We look for the biaxial strain in the (001) plane that brings the band gap of NaLiCl2 (P4/mmm) to 5.24 eV (tolerance 0.01 eV), calculating with PBEsol in PySCF. The structures come from an earlier relaxation with PBE. The choice is limited to -4.5, -3, -1.5 and 0 %. Settings in between can't be run.

At 0 %, the result is 5.20 eV.

Too low on the first run, at the edge of the range. Only one direction is left to search. With -1.5 %, the result is 5.27 eV. Between -1.5 % and 0 % there are no other settings, and the target of 5.24 eV lies between their results. Neither result is within the tolerance, so no setting fits. The best we have is -1.5 %, giving 5.27 eV. A linear estimate places the target near -0.9 %.